### Searching crystals of 5 elements for a chosen minimum direct gap

We have 11 crystals of 5 elements and want one with a minimum direct gap of 1.224 eV, within 0.100 eV. The minimum direct gap is calculated for one candidate at a time, with PBE using GPAW. The crystal structures were relaxed beforehand with r2SCAN, a different method from the one used for these values.

We start from the mean atomic mass, which is known for all candidates. It is listed here:

```
candidate,structure,mean atomic mass (u)
Zn2CdSnTe2Se2,Cmm2,96.88
Mg3Si2Ge2SnN8,P1,31.57
BaSrZrHfO6,F-43m,59.07
MgCdGeSnO6,R3,42.40
BaSrHfPbO6,F-43m,70.66
K2SnI4BrCl,I4mm,91.10
Zn2BeCdTe2Se2,Cmm2,83.17
Zr2Hf4SiGeO16,P-4m2,52.21
Zn2CdHgTe2Se2,Cmm2,107.11
Ba2SrSi6N2O12,P3,32.64
CsRbSiI5Br,Imm2,106.76
```

Since earlier results for crystals of 5 elements show that a higher mean atomic mass mostly goes with a smaller minimum direct gap, we can use the mean atomic mass to guide the choice.

First we calculate Zr2Hf4SiGeO16 and obtain 3.961 eV.

This is above the target. A higher mean atomic mass should help. Zn2CdSnTe2Se2 has a mean atomic mass of 96.88 u, and its result is 1.168 eV.

With this result the search ends: this crystal is the one that was looked for.